### Hunting through crystals of the NiAs type that contain antimony for a target Fermi velocity

My aim was a crystal with a Fermi velocity of 3.4 ×10⁵ m/s, within 0.2 ×10⁵ m/s, chosen from 8 crystals of the NiAs type that contain antimony. I calculated each candidate's Fermi velocity in turn with PBEsol in VASP 6.6.1.

For each candidate, the volume per atom is known from earlier calculations. Here are the values.

```json
[
  {"candidate": "GaSb", "volume per atom (Å³)": 23.2},
  {"candidate": "YSb", "volume per atom (Å³)": 29.6},
  {"candidate": "AgSb", "volume per atom (Å³)": 22.9},
  {"candidate": "InSb", "volume per atom (Å³)": 27.8},
  {"candidate": "SbTe", "volume per atom (Å³)": 29.4},
  {"candidate": "FeSb", "volume per atom (Å³)": 16.7},
  {"candidate": "MoSb", "volume per atom (Å³)": 20.9},
  {"candidate": "CoSb", "volume per atom (Å³)": 16.2}
]
```

Among crystals of the NiAs type that contain antimony, earlier results suggest that a larger volume per atom mostly goes with a higher Fermi velocity. That gave me a way to choose. The first candidate is YSb, and its Fermi velocity comes out as 5.2 ×10⁵ m/s. The value is too high, so the next candidate has a smaller volume per atom: InSb, at 27.8 Å³, giving 9.0 ×10⁵ m/s. Against the rule of thumb, the result for InSb drifted away from the target. The volume per atom alone does not decide, and I went on. Since the value is too high, I chose FeSb, with a volume per atom of 16.7 Å³, which is smaller. The result is 3.3 ×10⁵ m/s. So this is the crystal the search was meant to find.